Find the biaxial strain in the (010) plane for which the volume per atom of CoMoB (Pnma) equals 10.291 Å³, within 0.010 Å³. The calculations use PBE and run in VASP. The allowed settings are -1, -0.5, 0, +0.5 and +1 %. We cannot run a calculation at any other setting.

First, a run at 0 %. This gives 10.235 Å³. We have a value that is too low. It is known that stretching a crystal usually gives it more volume. This points to +1 % as the next setting. That run gives 10.344 Å³.

Fit a straight line to the last two points. The target falls at about +0.51 %. So the next run is at +0.5 %. It gives 10.290 Å³. The result lies within the tolerance. We are done after three runs.

The table below lists all runs described above, in the order in which they were made.

```
strain (%)  volume per atom (Å³)
0                         10.235
1                         10.344
0.5                       10.290
```